## A search by mean nearest-neighbour distance among crystals that contain manganese

This search goes through 16 crystals that contain manganese to find a mean nearest-neighbour distance of 2.899 Å, within 0.030 Å. We calculate the mean nearest-neighbour distance with r2SCAN in GPAW 26.7.0 for one crystal at a time.

The table below lists the mean atomic mass of each candidate, which is already known:

```
candidate                  mean atomic mass (u)
MnAu2Sn (Heusler)                        141.90
CsMnBi (P4/nmm)                          132.28
MnTlF3 (cubic perovskite)                 63.26
MgMn4S6 (R-3)                             39.67
MnGa4 (Im-3m)                             66.77
MnCo (CsCl type)                          56.94
KNaMnCl6 (P312)                           36.64
CsMnI3 (P6_3/mmc)                        113.71
Mn2TeSe (P4/mmm)                          79.11
MnCo2Pb (Heusler)                         95.00
TiMn2Ga5 (I4/mmm)                         63.29
MnGaPt2 (Heusler)                        128.71
MnAg3 (Cu3Au type)                        94.64
MnCdTe2 (P-3m1)                          105.64
MnAl2 (P4/mmm)                            36.30
MnFeNi9Pt (Amm2)                          69.51
```

Earlier results for crystals that contain manganese guide the search. In these crystals, the mean nearest-neighbour distance is mostly larger when the mean atomic mass is higher. The first candidate, CsMnBi, gives 3.210 Å. Since the value is too high, we choose MnAg3, with a lower mean atomic mass of 94.64 u. The calculation gives 2.896 Å. The crystal thus fulfils the condition, and the search ends after two runs.